This search concerns 12 crystals of three elements, of which one with a Young's modulus within 2 GPa of 17 GPa is to be found. Each candidate is evaluated separately in VASP 6.6.1 with PBE+D4. The table below lists the mean nearest-neighbour distance of the candidates, as determined in earlier calculations.

| candidate | structure | mean nearest-neighbour distance (Å) |
|---|---|---|
| GaAlSb2 | P-4m2 | 2.66 |
| Al5AuS8 | F-43m | 2.34 |
| InAlSb2 | P-4m2 | 2.71 |
| GaInSe3 | R3m | 2.51 |
| RbLi2Sb | Heusler | 3.18 |
| Li2MgO2 | P-3m1 | 1.96 |
| Ba4TeSe3 | Pm-3m | 3.35 |
| GaInP2 | P-4m2 | 2.42 |
| Al2SeS | P-6m2 | 2.38 |
| Al3InP4 | P-43m | 2.39 |
| AlIn3P4 | P-43m | 2.44 |
| AlInP2 | P-4m2 | 2.42 |

Earlier results for crystals of three elements show that those with a larger mean nearest-neighbour distance mostly have a lower Young's modulus. This is used to guide the choice of candidates.

Starting with AlIn3P4, a value of 89 GPa was obtained. As the last result is too high, RbLi2Sb, with a larger mean nearest-neighbour distance (3.18 Å), was calculated next and gave 16 GPa. This is within the tolerance of the target, so this crystal is the one sought, and the search was ended after two runs.